Which crystal, of 13 crystals that contain aluminium, reaches a band gap of 1.537 eV, within 0.100 eV? Candidates are calculated singly with PBE in the unnamed code.

The table lists the mean nearest-neighbour distance of each candidate, taken from earlier calculations.

```
candidate           mean nearest-neighbour distance (Å)
ScAlGa6O12 (P1)                                    1.88
NbAlPb2O6 (Amm2)                                   2.06
Al2SnPbO6 (P4/mmm)                                 2.02
Al5BP6 (P31m)                                      2.22
Lu2ScAlO6 (P-6m2)                                  2.02
Al5GaAs6 (P31m)                                    2.48
Mg3Al2Pd3 (Pmm2)                                   2.74
Ti4Al3Ga (Pmmm)                                    2.82
AlInCu2Se4 (I-4)                                   2.47
Al2FeCo (Heusler)                                  2.48
Mg5Al3 (Amm2)                                      3.00
Al2Pt (I4/mcm)                                     2.65
Al2O3 (Fdd2)                                       1.82
```

The choice is guided by earlier results for crystals that contain aluminium: where the mean nearest-neighbour distance is larger, the band gap is mostly smaller.

The first candidate is Al2O3, with a band gap of 4.333 eV.

That is too high, so the next candidate has a larger mean nearest-neighbour distance: Al2Pt, at 2.65 Å. It gives 0.000 eV.

A straight line through the last two results puts the target at a mean nearest-neighbour distance of about 2.36 Å. AlInCu2Se4 comes nearest among those left, at 2.47 Å, and gives 0.187 eV.

Too low. Next comes NbAlPb2O6, with a smaller mean nearest-neighbour distance of 2.06 Å. Result: 2.130 eV.

The last two results, joined by a straight line, reach the target at a mean nearest-neighbour distance of about 2.19 Å. Of those left, Al5BP6 (2.22 Å) is closest. It gives 1.390 eV.

After five runs, no match has been found. The results and the guiding rule place the mean nearest-neighbour distance of the wanted crystal between 2.06 Å and 2.22 Å, but no untried candidate lies in that interval. The nearest value came from Al5BP6: 1.390 eV.